The aim is to find the pressure at which SrTiO3 (cubic perovskite) attains a band gap of 1.878 eV (tolerance 0.009 eV). Calculations with PBEsol in GPAW 26.7.0 are used to answer this. The admissible settings are limited to 0, 5, 10 and 20 GPa.

Starting at 0 GPa, the value obtained is 1.853 eV.
An extreme setting was used for the first run, and the resulting value fell short of the target. The remaining settings all lie on one side of it. Of these, 5 GPa came next and gave 1.899 eV.
No available setting meets the tolerance. The target of 1.878 eV lies between the results for 0 GPa and 5 GPa, which are neighbouring settings, yet neither result is close enough. The nearest is 5 GPa, with 1.899 eV. Linear interpolation between the two results reaches the target at about 2.7 GPa.